Finding a target electron affinity among films that contain tellurium

This part of the data set asks which of 10 films that contain tellurium has an electron affinity of 4.66 eV, within 0.04 eV. The electron affinity is calculated for one candidate at a time with PBEsol+D3(BJ) in GPAW. The crystal structures had been relaxed with PBE before these calculations were made.

For each candidate, the band gap is already known from previous calculations. These values are listed below.

| candidate | crystal structure | film | band gap (eV) |
|---|---|---|---|
| Cd5Te3Se2(110) | – | 12 Å, Se at the surface | 0.989 |
| Cd5Te3S2(110) | – | 12 Å, S at the surface | 0.812 |
| Hg3TeSe2(110) | – | 7 Å, Se at the surface | 0.513 |
| Cd3Te2S(10-10) | – | 12 Å, S at the surface | 0.888 |
| HgTe(110) | – | 7 Å, Te at the surface | 0.723 |
| HgZnTe2(11-20) | R3m | 4.5 Å | 1.727 |
| Cd2HgTe2Se(010) | Imm2 | 9.2 Å | 0.932 |
| Cd3TeSeS(100) | Imm2 | 4.4 Å | 1.775 |
| CdTe(110) | – | 12 Å, Te at the surface | 1.233 |
| Te5Se(100) | P2 | 17.4 Å | 0.373 |

Among films that contain tellurium, earlier results suggest that the electron affinity mostly falls as the band gap rises. The search uses this to choose the next candidate.

The first candidate is Cd5Te3Se2(110), and its electron affinity comes out as 4.49 eV. That is below the target. The next candidate therefore has a smaller band gap: Cd5Te3S2(110), at 0.812 eV, which gives 4.71 eV. Drawing a straight line through the last two points gives a band gap of roughly 0.852 eV for the target, and the nearest remaining candidate, Cd3Te2S(10-10) (0.888 eV), yields 4.69 eV. This crystal fits the search, and no further candidates are needed.